Tuning the lattice parameter a of CoSi (P2_13) through the share of Si replaced by Ge

We searched for the share of Si replaced by Ge that gave CoSi (P2_13) a lattice parameter a of 4.54 Å, within 0.01 Å. The calculations used vdW-DF-cx in SIESTA 5.4.2. The answer had to come from runs at 0, 25, 50, 75 and 100 %. Those were the only settings allowed.

A first run at 25 % came out at 4.46 Å. The value lay below the target. One run could not tell us which way to move. At 0 %, we got 4.41 Å. We drew a straight line through the last two results. It hit the target near 65 %. We ran the closest setting, 75 %, and got 4.56 Å. One result at 25 % was on one side and one at 75 % on the other. We ran at 50 %, between them, and got 4.51 Å. Results for the neighbouring settings 50 % and 75 % bracketed the target of 4.54 Å. Neither was close enough. The best was 75 %, with 4.56 Å. A straight line between the two results hit the target at about 65 %. No setting was found.

The table shows each run in turn, from the first to the last.

| share replaced (%) | a (Å) |
|---|---|
| 25 | 4.46 |
| 0 | 4.41 |
| 75 | 4.56 |
| 50 | 4.51 |